# Finding the biaxial strain in the (0001) plane at which BN (P-6m2) reaches a target volume per atom

We want the biaxial strain in the (0001) plane at which BN (P-6m2) has a volume per atom of 8.936 Å³. A tolerance of 0.030 Å³ is allowed. The runs use GFN1-xTB in tblite. Runs are possible only at -3, -2, -1 and 0 %.

At 0 %, the first run gives 9.259 Å³. We try -2 % next, because the value is too high and stretching a crystal usually gives it more volume. The run gives 8.921 Å³. This is within the tolerance. The search ends after two runs. Between the runs, an interpolation puts exactly 8.936 Å³ at about -1.91 %.